At which strain along [001] under uniaxial stress does the band gap of TiO2 (I4_1/amd) come to 1.956 eV, within 0.010 eV? This is determined here by calculations with LDA, carried out in VASP 6.6.1. Only the settings -2, -1, 0, +1 and +2 % were available for the runs.

At +2 %, the first calculation gives a value of 2.138 eV.
The opening run sat at one end of the available settings, and the value it produced was too high. The remaining candidates all lie on one side, so +1 % comes next. Its result is 2.088 eV.
According to a straight line through the previous two runs, the target lies at about -1.6 %. At -2 %, the setting closest to this, the calculation gives 1.936 eV.
The runs at -2 % and +1 % lie on either side of the target, so 0 % is calculated next. This gives 2.038 eV.
With the target enclosed by the runs at -2 % and 0 %, the next calculation is placed at -1 %, where the result is 1.986 eV.
Both neighbouring settings, -2 % and -1 %, miss the tolerance, although the target of 1.956 eV lies between their results. The search therefore reports -2 % as the closest, with 1.936 eV. Interpolating linearly between the two results gives an estimate of about -1.6 %.